Which of 9 crystals of space group Fm-3m has a volume per atom of 22.736 Å³, within 1.000 Å³, is examined here with PBE+D3 in GPAW 26.7.0, the volume per atom being calculated for one candidate at a time. The following table gives the mean atomic mass of every candidate, which is known in advance.

```
candidate  mean atomic mass (u)
K2SiF6                     24.5
LaMg3                      53.0
LaH3                       35.5
Na3As                      36.0
K2NaAlF6                   24.2
LaCl3                      61.3
Rb3Bi                     116.3
CsKMg2F6                   33.5
K3Bi                       81.6
```

The choice of candidates was guided by earlier results for crystals of space group Fm-3m, according to which those with a higher mean atomic mass mostly show a larger volume per atom.

1. A value of 14.262 Å³ is found for the first candidate, CsKMg2F6.
2. The value is too low, and LaCl3, having a higher mean atomic mass of 61.3 u, is therefore examined. It gives 22.355 Å³.

The target of 22.736 Å³ is reached within the tolerance, and the search was completed after two runs with this crystal.